The volume per atom of InAs (zinc blende) is to be brought to 27.60 Å³, within 0.20 Å³, by choosing the share of As replaced by P. PBE calculations in VASP are used. The possible settings are 0, 25, 50, 75 and 100 %. Values between them were not calculated.

The first run, at 0 %, gives 29.65 Å³. A result that is too high at an extreme setting leaves settings on one side only. The search therefore continued with 25 %. This run gave 28.83 Å³.

The target is still further on. The next run is made at 50 %. It gives 28.03 Å³. A straight line through the last two runs reaches the target at about 63 %. The nearest available setting is 75 %. It gives 27.19 Å³. The search ended without a suitable setting. The settings 50 % and 75 % are neighbours, and the target lies between their results. Neither result is within the tolerance. The closest is 75 %, with 27.19 Å³. Linear interpolation places the target of 27.60 Å³ at about 63 %.

The table below lists all runs described above, in the order in which they were made.

| share replaced (%) | volume per atom (Å³) |
|---|---|
| 0 | 29.65 |
| 25 | 28.83 |
| 50 | 28.03 |
| 75 | 27.19 |